Finding a target surface energy among films that contain aluminium

I look among 12 films that contain aluminium for one with a surface energy of 0.8 J/m², within 0.1 J/m². Each candidate is calculated separately with EAM in LAMMPS 22 Jul 2025.

For each candidate, the mean nearest-neighbour distance is known from earlier work, and I collect the values in the following table.

```
candidate	crystal structure	film	mean nearest-neighbour distance (Å)
Al6Cu(100)	C2/m	5.6 Å	2.609
AlAg(0001)	R-3m	9.0 Å	2.849
MgAl2(010)	Cmmm	12.6 Å	2.855
TiTaAl8(110)	P2/m	10.2 Å	2.759
Al4Ag(10-11)	R-3m	5.0 Å	2.699
Al2CuAg(11-20)	P-6m2	4.3 Å	2.636
Al2Cu3(001)	C2/m	8.6 Å	2.509
Al6Ag(100)	C2/m	8.7 Å	2.759
AlCu3Pt4(100)	I4/mmm	5.9 Å	2.583
AlCu2Ag2(11-20)	R3m	4.2 Å	2.606
AlCoNi(11-20)	P3m1	3.9 Å	2.456
AlCu5(001)	P2/m	12.6 Å	2.548
```

Earlier results for films that contain aluminium show that those with a larger mean nearest-neighbour distance mostly have a lower surface energy. I use this to choose the next candidate.

1. My first calculation is for AlCu3Pt4(100), which gives 2.3 J/m².
2. This is too high, so I take a crystal with a larger mean nearest-neighbour distance next: MgAl2(010), whose mean nearest-neighbour distance is 2.855 Å. It gives 0.7 J/m².

So this crystal is the one I wanted, and I stop here.